### The Debye temperature of GaAgHg2Se4 (I-42m) as a function of share of Se replaced by S

The goal is a Debye temperature of 185.3 K for GaAgHg2Se4 (I-42m), with a tolerance of 1.0 K. We vary the share of Se replaced by S and calculate each case with r2SCAN in VASP. Runs can only be made at 0, 25, 50, 75 and 100 %.

The search begins at 50 %, and this run gives 176.4 K.

This falls short of the target. A single run cannot tell us which way to move, so we add a run at 25 %. It gives 173.1 K.

The last change went the wrong way. The next setting, 75 %, lies on the other side and yields 185.0 K.

We are now within the tolerance, and the search is complete.